Using VASP with r2SCAN, the ionisation energy is calculated for candidates from 14 films that contain mercury, one at a time, until one reaches 5.37 eV within 0.03 eV. The mean nearest-neighbour distance of each candidate is known from earlier calculations and is listed below.

```
candidate         crystal structure    film  mean nearest-neighbour distance (Å)
Cd2HgS3(11-20)                 P3m1   8.3 Å                                2.486
Zn2HgTe3(11-20)                P3m1   8.8 Å                                2.637
Hg2TeSe(11-20)                  R3m   4.6 Å                                2.650
HgSe(10-10)                  P3_121   9.8 Å                                2.513
CdHgSeS(11-20)                 P3m1   8.5 Å                                2.530
MgHg2S3(11-20)                 P3m1   6.2 Å                                2.449
MgHg2Te2S(11-20)               P3m1   4.5 Å                                2.579
MgBeHgS3(11-20)                P3m1   7.7 Å                                2.242
CdHgTeS(11-20)                  R3m   6.7 Å                                2.590
ZnHgTeS(11-20)                 P3m1   4.3 Å                                2.383
Zn5HgTe6(010)                    Cm  19.5 Å                                2.640
ZnHgTeSe(11-20)                 R3m   6.4 Å                                2.545
Cd4HgS5(11-20)                  R3m   8.3 Å                                2.486
CdHgS2(100)                  Pca2_1  10.8 Å                                2.479
```

Previous results show a tendency, within films that contain mercury, for a larger mean nearest-neighbour distance to go with a lower ionisation energy. This informs the order in which candidates are examined.

1. A first calculation, for Zn5HgTe6(010), returns 5.28 eV.
2. With the value below the target, a candidate with a smaller mean nearest-neighbour distance is needed, and CdHgTeS(11-20) (2.590 Å) gives 5.53 eV.
3. Drawing a straight line through the two latest results gives a mean nearest-neighbour distance of about 2.622 Å. Zn2HgTe3(11-20), with 2.637 Å, is the nearest of those remaining and gives 5.36 eV.

The result is within tolerance of the target, which identifies this as the crystal sought.